For GaInTeSe (P2/m), the pressure giving a lattice parameter c of 10.13 Å, to within 0.02 Å, was sought through a series of calculations with r2SCAN in VASP 6.6.1. Only the settings 0, 1, 2 and 3 GPa were open to calculation.

The run at 0 GPa came first and gave 10.34 Å. 2 GPa was tried next and gave 10.12 Å. It had been chosen because the value was too high and because pressure usually shortens the lattice parameters. The target of 10.13 Å was thereby met within the tolerance, and the search ended after two runs. Interpolating between the runs, exactly 10.13 Å would have been reached at about 1.91 GPa.